Matching a wanted minimum direct gap among crystals of space group Pnma

Using HSE06 in Quantum ESPRESSO, I searched 9 crystals of space group Pnma for a minimum direct gap of 3.2 eV, within 0.2 eV, one calculation at a time. The structures themselves come from an earlier relaxation with r2SCAN. For every candidate, the mean atomic mass is already known:

| candidate | mean atomic mass (u) |
|---|---|
| Li3NbO4 | 22 |
| Ba2CdS3 | 81 |
| TaCuS3 | 68 |
| CaCo2O4 | 32 |
| CaF2 | 26 |
| BaH2 | 46 |
| Ba2CdO3 | 73 |
| K2ZrO3 | 36 |
| Li3PO4 | 14 |

In earlier results for crystals of space group Pnma, a higher mean atomic mass is mostly paired with a smaller minimum direct gap. I used that pattern to decide which candidate to try.

First up is Ba2CdO3, with a minimum direct gap of 3.5 eV.

That is too high, so next comes a crystal with a higher mean atomic mass: Ba2CdS3, with 81 u. It gives 3.1 eV.

This crystal fits the target of 3.2 eV, and I stopped there after two runs.